**Selecting one of the point defects in crystals that contain carbon by its maximum gap near the Fermi level**

Among 11 point defects in crystals that contain carbon, I searched for one whose maximum gap near the Fermi level equals 1.14 eV to within 0.05 eV, using GFN1-xTB calculations in tblite, one candidate at a time. Each candidate's change in volume per atom was already available from earlier calculations. I list them here.

```
candidate  crystal structure                                                                defect  change in volume (%)
Si5PbC6                   Cm                                            Ga-doped, cell of 24 atoms                 1.484
Si3GeC4                P-43m                                            Sb-doped, cell of 32 atoms                 0.744
SiC                    I-4m2                        25% B, +0.5% biaxial strain in the (001) plane                 4.373
SiGe5C6                 P31m                                             N-doped, cell of 36 atoms                 1.045
Si2GeC3                 P3m1                                            Ga-doped, cell of 24 atoms                 1.633
Si7SnC8                   Cm                                             N-doped, cell of 32 atoms                -0.468
SiC3                     R3m  P-doped, −0.75% biaxial strain in the (0001) plane, cell of 28 atoms                 2.510
TiSi3C4                P-4m2                                            Hf-doped, cell of 32 atoms                 2.381
SiC2                    P3m1                                                              6.25% Ga                 8.030
Si4SnC5                   Cm                                            Ge-doped, cell of 30 atoms                 0.569
Si5SnC6                 P3m1                                            Al-doped, cell of 36 atoms                 0.702
```

In earlier results for point defects in crystals that contain carbon, the ones whose change in volume per atom is larger mostly have a maximum gap near the Fermi level that is smaller. This trend, which I apply only within point defects in crystals that contain carbon, guided the choice. For the first candidate, Al-doped Si5SnC6, the calculation gives 1.72 eV. To bring the result down, I turned to P-doped SiC3, which has a larger change in volume per atom of 2.510 %. Its result is 1.33 eV. From a linear estimate based on the last two results, the target corresponds to a change in volume per atom near 3.391 %. The closest remaining candidate is SiC with 25% B, with 4.373 %. Its result is 1.06 eV. I stopped the search at this point. The results and the search rule put the wanted change in volume per atom between 2.510 % and 4.373 %, but no untried candidate lies in this interval. Of the crystals I computed, SiC with 25% B came closest, at 1.06 eV.